This search covers 14 crystals of two elements. The target is a volume per atom of 19.1 Å³, within 0.6 Å³, and each candidate gets its own PBEsol run in Quantum ESPRESSO.

For all candidates, the mean atomic mass is known in advance:

```
candidate            mean atomic mass (u)
AuW (CsCl type)                       190
Nb2S5 (P2/m)                           49
MgTe (wurtzite)                        76
CuAu2 (P-3m1)                         152
Mn3O4 (Fdd2)                           33
PtGe2 (Pnnm)                          113
BaSi2 (P4_332)                         64
Ag2S (antifluorite)                    83
Fe3Si (Pm-3n)                          49
Fe3As (Pm-3n)                          61
In2O3 (P-3m1)                          56
AlNi (P4/mmm)                          43
TeSe (P4/mmm)                         103
WO3 (P2_1/c)                           58
```

In crystals of two elements, a larger volume per atom mostly goes with a higher mean atomic mass, according to earlier results. This guides the search.

We start with AlNi, which gives 11.7 Å³.

The value is below the target. We move to a higher mean atomic mass and try Ag2S (83 u), which gives 18.8 Å³.

The result meets the target of 19.1 Å³, so this is our crystal.